# Search over share of Mo replaced by W for a target density in TaMo3CN3 (P3m1)

At which share of Mo replaced by W does TaMo3CN3 (P3m1) reach a density of 10.6 g/cm³, to within 0.3 g/cm³? This is settled by r2SCAN calculations run in the unnamed code. We can run at 0, 33.3, 66.7 and 100 %, with nothing in between.

At 33.3 %, the first calculation returns 12.3 g/cm³. Above target so far. To find out which way to go, the next run is at 66.7 % and gives 14.0 g/cm³. Moving away from the target means going back. At 0 %, on the other side, the result is 10.6 g/cm³. This meets the tolerance. Search finished.

All runs described above are listed below in the order they were made.

| share replaced (%) | density (g/cm³) |
|---|---|
| 33.3 | 12.3 |
| 66.7 | 14.0 |
| 0 | 10.6 |